### Finding a crystal with a target Fermi velocity among crystals of space group P-6m2

Here the search is over 8 crystals of space group P-6m2 for a Fermi velocity of 5.489 ×10⁵ m/s, allowing 0.100 ×10⁵ m/s. The calculations are done one at a time with MS2 in VASP. The atomic positions and cell shapes were taken from a prior PBEsol relaxation.

Here is the mean atomic mass of every candidate, which is already available.

| candidate | mean atomic mass (u) |
|---|---|
| HfMoN2 | 75.6 |
| CuAu2Sn | 144.0 |
| AgAu2Sn | 155.1 |
| ZrMoN2 | 53.8 |
| ZrCrN2 | 42.8 |
| ZrWN2 | 75.8 |
| ZrNbN2 | 53.0 |
| TaNbN2 | 75.5 |

To choose the next candidate, it helps that for crystals of space group P-6m2 a higher mean atomic mass has mostly gone with a higher Fermi velocity in earlier results.

I started with CuAu2Sn, whose Fermi velocity comes out as 9.513 ×10⁵ m/s. The value is above the target. A crystal with a lower mean atomic mass is needed, so I took ZrNbN2 (mean atomic mass of 53.0 u), and it gives 5.505 ×10⁵ m/s. That is within tolerance, so this crystal is the answer to the search.